The task is to find the biaxial strain in the (0001) plane at which Al2PN (P3m1) has a density of 2.664 g/cm³. A deviation of 0.005 g/cm³ is allowed. Each run uses PBE in VASP 6.6.1. The calculations can be done only at -0.75, 0, +0.75 and +1.5 %.

At 0 %, the first run gives 2.694 g/cm³.

So far the result is too high. Since stretching a crystal usually lowers its density, we move to +0.75 %. The result is 2.663 g/cm³.

The tolerance is met. The search took two runs in total.

The runs can be interpolated. Exactly 2.664 g/cm³ then corresponds to about +0.726 %.